The task is to find, among 9 crystals that contain selenium, a crystal whose formation energy is -0.51 eV/atom within 0.03 eV/atom. Each candidate is calculated in turn with PBE+D3(BJ), using GPAW.

Each candidate's mean atomic mass is available in advance, and the values are set out below.

```json
[
  {"candidate": "Ga8Te4SeS3 (P3m1)", "mean atomic mass (u)": 77.7},
  {"candidate": "Ti3Se5S (P3m1)", "mean atomic mass (u)": 63.4},
  {"candidate": "VSn2Se2S4 (P3m1)", "mean atomic mass (u)": 63.8},
  {"candidate": "Zr2TiSe3S3 (R3)", "mean atomic mass (u)": 62.6},
  {"candidate": "Sb2SeSI2 (P2_1/m)", "mean atomic mass (u)": 101.4},
  {"candidate": "Re3WSe4S4 (P-6m2)", "mean atomic mass (u)": 98.9},
  {"candidate": "Os2TeSe3 (P3m1)", "mean atomic mass (u)": 124.2},
  {"candidate": "Nb3Se2S4 (P1)", "mean atomic mass (u)": 62.8},
  {"candidate": "NbW3Se3S5 (Cm)", "mean atomic mass (u)": 86.8}
]
```

In earlier results for crystals that contain selenium, those with a higher mean atomic mass have mostly had a higher formation energy, so we choose candidates with this in mind.

Take Nb3Se2S4 first. Its calculated formation energy is -1.08 eV/atom. Too low, so a higher mean atomic mass is wanted. We take NbW3Se3S5 (86.8 u), which yields -0.87 eV/atom. The target has not been reached, and so the next choice is Sb2SeSI2, with a higher mean atomic mass (101.4 u). This gives -0.52 eV/atom. This is the crystal we were looking for, so the search ends here.